Picking a candidate from films with (100) faces that contain tin with a given surface energy

To find which of 8 films with (100) faces that contain tin has a surface energy of 0.91 J/m² within 0.02 J/m², I calculated the surface energy for one candidate at a time with PET-MAD-S 1.6 in UPET.

Earlier calculations give the following mean nearest-neighbour distances for the candidates:

```
candidate	crystal structure	film	mean nearest-neighbour distance (Å)
RuSn2(100)	I4/mcm	9.5 Å	2.6735
ZnSnO3(100)	C2/m	6.3 Å	1.9526
CuAgAu2Sn2(100)	Immm	8.1 Å	2.6990
Si2SnC3(100)	Imm2	8.1 Å	1.8822
Ag3Sn(100)	Pmmn	9.8 Å	2.9311
Sr2TiSnO6(100)	I4/m	5.7 Å	2.0072
SrSnP(100)	P4/nmm	8.6 Å	2.6259
SnPb2Se3(100)	Immm	10.7 Å	2.9169
```

What helps in picking candidates is that, for films with (100) faces that contain tin, earlier results mostly pair a larger mean nearest-neighbour distance with a lower surface energy.

1. The first candidate is Ag3Sn(100), and its surface energy comes out at 0.72 J/m².
2. We are below the target, so I chose CuAgAu2Sn2(100), which has a smaller mean nearest-neighbour distance (2.6990 Å). The calculation gives 0.82 J/m².
3. That is too low, so the next candidate should have a smaller mean nearest-neighbour distance: RuSn2(100), with 2.6735 Å. It gives 1.12 J/m².

The search stops here with nothing found. Based on the runs so far and the rule used to pick candidates, the mean nearest-neighbour distance of the crystal we are looking for has to be between 2.6735 Å and 2.6990 Å. Of the candidates not yet tried, none lands inside that window. For reference, the best we saw was 0.82 J/m² for CuAgAu2Sn2(100).